### Share of Te replaced by Se as a handle on the lattice parameter a of Zn4Cd2Te3S3 (Cm)

At which share of Te replaced by Se does the lattice parameter a of Zn4Cd2Te3S3 (Cm) come to 13.88 Å, within 0.03 Å? Calculations with MACE-MPA-0 in MACE 0.3.16 answer this. For this exercise, the available settings are limited to 0, 33.3, 66.7 and 100 %.

The search begins at 66.7 %, which gives 13.68 Å.

Next, to find out which way to move from a value that is too low, we run at 33.3 %: 13.88 Å.

That is close enough to 13.88 Å to lie within the tolerance, so the search stops after two runs.